The task is to find, among 12 chlorine-doped crystals, one with a substitution energy of 1.1 eV, within 0.1 eV. Candidates are calculated one after another with PBE in Quantum ESPRESSO.

Earlier calculations provide the change in volume per atom of all candidates, listed here.

| candidate | crystal structure | defect | change in volume (%) |
|---|---|---|---|
| TaNb2CN2 | P3m1 | Cl-doped, cell of 24 atoms | 2.959 |
| KAuF4 | I4/mcm | Cl-doped, cell of 24 atoms | 4.633 |
| SnS2 | Fd-3m | Cl-doped, cell of 24 atoms | 1.091 |
| LiScS2 | R-3m | Cl-doped, cell of 28 atoms | −0.171 |
| BaSr2Ti3O9 | P-3m1 | Cl-doped, cell of 30 atoms | 4.392 |
| TiN | rock salt | Cl-doped, cell of 32 atoms | 4.209 |
| MgCdTe2 | P3m1 | Cl-doped, cell of 36 atoms | 0.631 |
| Ba2HfTaO6 | P4/mmm | Cl-doped, cell of 30 atoms | 3.765 |
| Zn3Se2S | P3m1 | Cl-doped, cell of 24 atoms | 2.229 |
| LaRu3B2 | P6/mmm | Cl-doped, cell of 36 atoms | 1.997 |
| CaF2 | fluorite | Cl-doped, cell of 24 atoms | 5.990 |
| Mo4BP2C | P-3m1 | Cl-doped, cell of 32 atoms | 1.484 |

We can use a trend from earlier results for chlorine-doped crystals: those with a larger change in volume per atom mostly show a higher substitution energy.

First, Cl-doped CaF2 is calculated, with a result of 3.5 eV. The value is too high. Cl-doped TaNb2CN2, whose change in volume per atom is smaller at 2.959 %, comes next and gives 1.1 eV. This matches the target of 1.1 eV within the tolerance, so this crystal is the one we were looking for, found after two runs.